# Matching a wanted mean nearest-neighbour distance among crystals of space group P6_3/mmc that contain rhenium

Which of 12 crystals of space group P6_3/mmc that contain rhenium has a mean nearest-neighbour distance of 2.6976 Å, within 0.0300 Å? We calculate the mean nearest-neighbour distance of one candidate at a time with PET-OMat-S in UPET 0.3.1. We already know the mean atomic mass for all candidates. Here are the values.

| candidate | mean atomic mass (u) |
|---|---|
| BaReO3 | 74 |
| Ba3ReH7 | 55 |
| ReB2 | 69 |
| ReC2 | 70 |
| ScReC2 | 64 |
| TiRe2 | 140 |
| ReP2 | 83 |
| Mg3ReH7 | 24 |
| Sr3ReH7 | 41 |
| ZrRe2 | 155 |
| Al2Re | 80 |
| CoRe3 | 154 |

Among crystals of space group P6_3/mmc that contain rhenium, a higher mean atomic mass mostly goes with a larger mean nearest-neighbour distance, according to earlier results. The search uses this to pick its next candidate. The search starts with ReC2. Its mean nearest-neighbour distance is 2.1225 Å. Since the value lies below the target, we choose CoRe3 for its higher mean atomic mass, 154 u. Its result is 2.6784 Å. With that, the search finds its crystal and ends.